Here the aim is to adjust the strain along [100] under uniaxial stress until the transverse strain of Si5Ge6Sn (Cm) comes within 0.040 % of 0.211 %. Each run is a calculation with PBE in GPAW 26.7.0. The calculations can be carried out only at the following settings: -2.4, -1.2, +1.2 and +2.4 %.

Our starting point is +2.4 %, which gives −0.370 %.

The current value is too low. From physics we expect the following: a crystal that is stretched in one direction usually shrinks across it. Following this, we continue with −1.2 % and obtain 0.210 %. This lies within the tolerance, and we stop the search at this point.